Using PBEsol in the unnamed code, we look for the pressure that brings the density of MoSi2 (I4/mmm) to 6.388 g/cm³, with a tolerance of 0.020 g/cm³. The available settings are limited to 0, 3, 6 and 12 GPa.

The first calculation is done at 0 GPa. It comes out at 6.347 g/cm³. Our current value is too low, and pressure raises the density. The search therefore moves to 6 GPa, which gives 6.514 g/cm³. Since the runs at 0 GPa and 6 GPa bracket the target, the next run is at 3 GPa, in between. The result is 6.432 g/cm³. The search ends without a match. The target of 6.388 g/cm³ falls between the results of the neighbouring settings 0 GPa and 3 GPa, yet both miss it by more than the tolerance. Of the two, 0 GPa comes closest with 6.347 g/cm³. Drawing a straight line between them puts the target at about 1.4 GPa.